We want to find the strain along [11-20] under uniaxial stress at which the uniaxial stress of GaIn3As3P (R3m) comes to -1.09 GPa, to within 0.20 GPa, using PW91 calculations in SIESTA. The setup allows runs at -3, -1.5, +1.5 and +3 % only, and nothing in between.

Our first calculation was done at +3 %. It gives 1.97 GPa. Our current value was too high. Physics helps here: more stretching needs more tensile stress. That fixes the side of the next setting, -1.5 %, and the run there gave -1.10 GPa. This lies close enough to the target value of -1.09 GPa, so no further runs are needed. Interpolated between the calculated points, the value -1.09 GPa is reached at roughly -1.49 %.